## Searching crystals of space group Cmc2_1 for a target minimum direct gap

Which of 12 crystals of space group Cmc2_1 has a minimum direct gap of 3.91 eV, within 0.10 eV? We calculate the minimum direct gap with PBEsol in Quantum ESPRESSO, one candidate at a time.

The following list shows the mean atomic mass, known for all candidates.

```
candidate  mean atomic mass (u)
Li2SiO3                    15.0
Li2GeO3                    22.4
Al3Sb2P                    59.2
BaSrHgP2                   97.5
K2Se3                      63.0
Li2SnO3                    30.1
Hf3N2O3                    76.4
BaSnPbO4                   75.3
BaCaSnO4                   51.4
K2SiO3                     25.7
Y3GaO6                     43.2
Mg2PN3                     20.3
```

Earlier results on crystals of space group Cmc2_1 guide the selection. Where the mean atomic mass is higher, the minimum direct gap is mostly smaller.

The candidate BaSnPbO4 goes first and gives 2.81 eV. The result stays under the target. The next candidate, Al3Sb2P, has a lower mean atomic mass (59.2 u) and gives 1.33 eV. Contrary to the guide, the result for Al3Sb2P drifts from the target. The mean atomic mass is only part of the picture. Since the value is too low, we choose Mg2PN3, whose mean atomic mass is lower at 20.3 u. Its result is 4.33 eV. A straight line through the last two results puts the target at a mean atomic mass of about 25.7 u. Of the remaining candidates, K2SiO3 comes closest (25.7 u) and gives 4.00 eV. The result matches the target of 3.91 eV within the tolerance. This is the crystal the search looks for.